Screening crystals that contain gallium by their minimum direct gap

The task is to find, among 13 crystals that contain gallium, a crystal whose minimum direct gap is 1.741 eV, allowing a deviation of 0.070 eV. We calculate the candidates one after another with PBE+D3(BJ) in Quantum ESPRESSO 7.5.

We start from earlier calculations, which provide the mean nearest-neighbour distance of each candidate. The following table summarizes them.

| candidate | structure | mean nearest-neighbour distance (Å) |
|---|---|---|
| LiGaH4O4 | P2/m | 1.186 |
| GaInSe2 | P3m1 | 2.570 |
| GaAs | wurtzite | 2.459 |
| GaN | P6_3mc | 1.947 |
| Ga8Se7S | P3m1 | 2.450 |
| AlGa3B4P4N4 | P-6m2 | 1.835 |
| AlGaO3 | R3m | 1.859 |
| Ga6PN5 | P-6m2 | 1.937 |
| Ga2SeS | P3m1 | 2.411 |
| GaB3P2N2 | Imm2 | 1.704 |
| LaGaTe3 | P3m1 | 2.845 |
| GaIn3Se3S | P3m1 | 2.582 |
| GaCuTe2 | I-42d | 2.581 |

For crystals that contain gallium, earlier results suggest a simple rule: where the mean nearest-neighbour distance is larger, the minimum direct gap is mostly smaller. We let this rule guide the search. For the first run we choose GaAs, and obtain 0.398 eV. Because this is too low, the next run is for GaB3P2N2, a crystal with a smaller mean nearest-neighbour distance (1.704 Å). It yields 1.707 eV. Its value matches the target of 1.741 eV within the tolerance, so this crystal is the one we sought.